### Finding the biaxial strain in the (100) plane that gives ZrHfSe4 (C2/m) a chosen mean nearest-neighbour distance

For ZrHfSe4 (C2/m), we search for the biaxial strain in the (100) plane that brings the mean nearest-neighbour distance to 2.684 Å, accepting any result within 0.001 Å. All runs use r2SCAN+rVV10 in the unnamed code. Runs are available at 0, +0.5, +1 and +1.5 % and at no other settings.

We begin at +0.5 % and obtain 2.676 Å. The value obtained so far is too low. Since stretching a crystal usually moves its atoms apart, the next run uses +1 %, which gives 2.680 Å.

Drawing a straight line through the last two points puts the target near +1.50 %. We run the closest available setting, +1.5 %, and obtain 2.684 Å. That is within the tolerance, and the search stops here, after three runs in total.